We look for the biaxial strain in the (0001) plane at which the maximum atomic spin moment of VSbS4 (P3m1) reaches 1.14 μB, within 0.01 μB, and answer this with PBE+D3(BJ) calculations in VASP 6.6.1. We restrict the search to -3, -2, -1 and 0 %, since the setup allows runs at these settings only.

At -2 %, the first calculation yields 1.10 μB. Too low so far. To learn which way to go, we add a run at -3 %, which gives 1.03 μB. The last two runs define a straight line that meets the target at roughly -1.4 %. We take -1 %, the nearest available setting, and obtain 1.13 μB. This falls within the tolerance, which completes the search in three runs.